Target: a c-axis product of resistivity and mean free path of 15.16 ×10⁻¹⁶ Ω m², within 1.00 ×10⁻¹⁶ Ω m², among 8 crystals of the CdI2 type. Candidates were calculated one by one with PBE in VASP.

The volume per atom of each candidate is already known from earlier calculations:

```
candidate  volume per atom (Å³)
SrSi2                     23.68
PtTe2                     25.89
CaSi2                     21.60
BaSi2                     25.53
LiSi2                     18.49
Al2Cu                     14.76
Nb2C                      14.15
NiRu2                     13.05
```

Going by earlier results for crystals of the CdI2 type, candidates with a larger volume per atom should mostly have a larger c-axis product of resistivity and mean free path, so the choice is made on that basis.

For BaSi2, the first candidate, the c-axis product of resistivity and mean free path is 30.01 ×10⁻¹⁶ Ω m².

Too high. A smaller volume per atom should help, so CaSi2 (21.60 Å³) comes next, giving 53.84 ×10⁻¹⁶ Ω m².

CaSi2 does not follow the rule of thumb: its result lies further from the target, so the volume per atom alone is not enough. We continued. The next candidate, NiRu2, has a smaller volume per atom (13.05 Å³), as the last result was too high. It gives 5.86 ×10⁻¹⁶ Ω m².

Linearly, the target should lie at a volume per atom of about 14.71 Å³. The nearest remaining crystal is Al2Cu (14.76 Å³), which gives 15.00 ×10⁻¹⁶ Ω m².

So this is the one, and the search is complete after four runs.